**Searching crystals of space group P4/nmm for a given minimum optical phonon frequency**

Among 9 crystals of space group P4/nmm I want to find one with a minimum optical phonon frequency of 86 cm⁻¹, within 3 cm⁻¹. The minimum optical phonon frequency is computed with PET-OMat-S in UPET for one candidate after another. Earlier calculations give me the bulk modulus for each candidate, as follows.

| candidate | bulk modulus (GPa) |
|---|---|
| ThSb2 | 72 |
| NaPbSb | 21 |
| BaZn2Ga2 | 43 |
| ZrInCuBi | 87 |
| TaNbN | 248 |
| NaCdSb | 25 |
| CoAg | 115 |
| SrClF | 47 |
| NiPd | 179 |

Within crystals of space group P4/nmm, earlier results point to a trend: the bulk modulus and the minimum optical phonon frequency mostly increase together. I choose the next candidate with this in mind.

My first choice is NaPbSb, with a result of 36 cm⁻¹. Since the value lies below the target, I choose a crystal with a higher bulk modulus. This is CoAg (115 GPa), which gives 85 cm⁻¹. That is within the tolerance, so this is the crystal I was looking for.